### A prescribed mean nearest-neighbour distance for B7PN6 (I-4m2) and the biaxial strain in the (001) plane required to reach it

It is asked at which biaxial strain in the (001) plane the mean nearest-neighbour distance of B7PN6 (I-4m2) reaches 1.6163 Å, within 0.0009 Å. The question is answered by calculations with PBEsol in Quantum ESPRESSO. The settings open to calculation are restricted to 0, +0.75, +1.5 and +2.25 %.

The first run, at 0 %, gives 1.6050 Å.

The value obtained so far is too low. Since stretching a crystal usually moves its atoms apart, the next run is made at +1.5 %, which gives 1.6168 Å. The deviation from the target of 1.6163 Å is within the tolerance, so the search stops here, after two runs in all.